# Control of the density of TaNbIn2O8 (P2) by biaxial strain in the (010) plane

We determine, with PET-MAD-S 1.6 in UPET, the biaxial strain in the (010) plane at which TaNbIn2O8 (P2) attains a density of 7.34 g/cm³ to within 0.02 g/cm³. The accessible settings are restricted to -2.4, -1.2, 0, +1.2 and +2.4 %.

A first calculation at 0 % yields 7.26 g/cm³.

The result so far is too low. Given that stretching a crystal usually lowers its density, -1.2 % is run next and yields 7.34 g/cm³. With this result within tolerance, the search for 7.34 g/cm³ ends.